## Finding a crystal with a chosen elastic constant C33 among crystals of space group I-42d that contain selenium

Among 11 crystals of space group I-42d that contain selenium, we want one whose elastic constant C33 comes to 76 GPa, within 2 GPa. The calculations use PET-OMAD-S in UPET, one candidate at a time.

From earlier calculations we already know the mean nearest-neighbour distance of each candidate. Here they are:

```
candidate  mean nearest-neighbour distance (Å)
Cd2TeSe                                 2.6847
SiSe2                                   2.2919
TlAgSe2                                 2.6191
LiTlSe2                                 2.5581
AlCuSe2                                 2.3962
AlAgSe2                                 2.4552
GaAgSe2                                 2.4700
Mg2TeSe                                 2.6327
InCuSe2                                 2.4492
Be2TeSe                                 2.2852
TlCuSe2                                 2.4634
```

Earlier results tell us something useful about crystals of space group I-42d that contain selenium: when the mean nearest-neighbour distance is larger, the elastic constant C33 is mostly lower. This guides which candidate we pick.

We start with Be2TeSe. Its elastic constant C33 comes out as 108 GPa. We are above the target, which points to a larger mean nearest-neighbour distance. The next candidate is GaAgSe2, with a mean nearest-neighbour distance of 2.4700 Å, and it gives 66 GPa. If we draw a straight line through the last two results, the target falls at a mean nearest-neighbour distance of about 2.4260 Å. The closest remaining candidate is InCuSe2 (2.4492 Å), which gives 76 GPa. We have found our crystal, so the search is finished.